We look for the strain along [100] under uniaxial stress that brings the mean nearest-neighbour distance of Ga2AsP (Cmm2) to 2.3655 Å (tolerance 0.0008 Å), calculating with PBEsol in VASP. The available settings are -3, -2, -1 and 0 %, and no others.

A first run at 0 % comes out at 2.3830 Å. We are too high at the moment. Since stretching a crystal usually moves its atoms apart, -1 % is the sensible next step. It comes out at 2.3788 Å. Closer, but not there yet. We continue to -2 % and get 2.3726 Å. The last two runs, joined by a straight line, point to about -3.1 %. So the next run is at -3 %, the nearest setting available, and it gives 2.3660 Å. Close enough to the target of 2.3655 Å. The search ends after four runs.

For reference, the full set of runs in the order they were done:

| strain (%) | mean nearest-neighbour distance (Å) |
|---|---|
| 0 | 2.3830 |
| -1 | 2.3788 |
| -2 | 2.3726 |
| -3 | 2.3660 |